## Setting the mean nearest-neighbour distance of ZrSn3S8 (C2/m) by strain along [010] under uniaxial stress

This search determines the strain along [010] under uniaxial stress that brings the mean nearest-neighbour distance of ZrSn3S8 (C2/m) to 2.6107 Å (tolerance 0.0006 Å). Each run is an optB88-vdW calculation in CP2K 2026.2. Runs are available only at -0.5, 0, +0.5 and +1 %.

The first run, at 0 %, gives 2.6032 Å. The current value is too low, and stretching a crystal usually moves its atoms apart. This points to +1 % as the next setting. It gives 2.6106 Å. This meets the target of 2.6107 Å within the allowed deviation. No further runs are needed.